Our task is to locate the biaxial strain in the (100) plane that brings the in-plane stress of WSeS (Cm) to 1.5 GPa, within 0.4 GPa, by means of GFN1-xTB calculations in tblite. Only the settings -1.6, -0.8, +0.8 and +1.6 % may be used for runs. Intermediate values are not accessible.

The first run, at −1.6 %, gives −3.7 GPa. Because more stretching needs more tensile stress, a result that is too low tells us on which side of the current setting to look. The next run uses +0.8 % and yields 1.7 GPa. This value is close enough to 1.5 GPa, and the search is complete after two runs.